How the strain along [010] under uniaxial stress sets the volume per atom of NbPF (Cmmm)

We set out to find which strain along [010] under uniaxial stress gives NbPF (Cmmm) a volume per atom of 16.11 Å³, within 0.01 Å³, by calculating with PET-MAD-S 1.6 in UPET. The calculations can only be run at a fixed set of settings, however: -3.6, -2.4, -1.2 and 0 %.

The first run, at 0 %, gives 16.30 Å³. Because stretching a crystal usually gives it more volume, a value that is too high points towards −2.4 %. Running that setting yields 16.16 Å³. The linear estimate from the two latest runs is about −3.3 %. Running at −3.6 %, the nearest possible setting, gives 16.11 Å³. That lies within the tolerance, and no further runs are needed.

Here, for completeness, are all the calculations in the order they were done.

```
strain (%)  volume per atom (Å³)
0                          16.30
−2.4                       16.16
−3.6                       16.11
```